A crystal with a target elastic constant C11 from a set of crystals of space group P3m1 that contain arsenic

One candidate at a time, SevenNet-l3i5 calculations in SevenNet 0.13.0 give the elastic constant C11 of 10 crystals of space group P3m1 that contain arsenic, until one reaches 94 GPa within 1 GPa. Each candidate's formation energy, as obtained in earlier calculations, is given in the table.

```
candidate    formation energy (eV/atom)
Al3SbAs2                          -0.36
AlGa3In2As6                       -0.31
AlBBiAs                            0.27
AlGaSbAs                          -0.27
AlGa2As3                          -0.40
Ti2NbAs2C                         -0.78
Ga3SbAs2                          -0.26
Ga2SbAs                           -0.20
Ga6As5P                           -0.36
In3SbAs2                          -0.18
```

In crystals of space group P3m1 that contain arsenic, earlier results link a higher formation energy mostly to a lower elastic constant C11. This trend guides which candidate comes next.

The search begins with Ga3SbAs2, at 91 GPa. Too low, so we move to a lower formation energy: AlGaSbAs, with -0.27 eV/atom, gives 88 GPa. Against the rule of thumb, AlGaSbAs moved the result away from the target. The formation energy is not all that counts, and the search goes on. To raise the result, AlGa3In2As6 is chosen for its lower formation energy of -0.31 eV/atom. It gives 94 GPa. With the target of 94 GPa met within tolerance, this crystal ends the search. In total, three runs were made.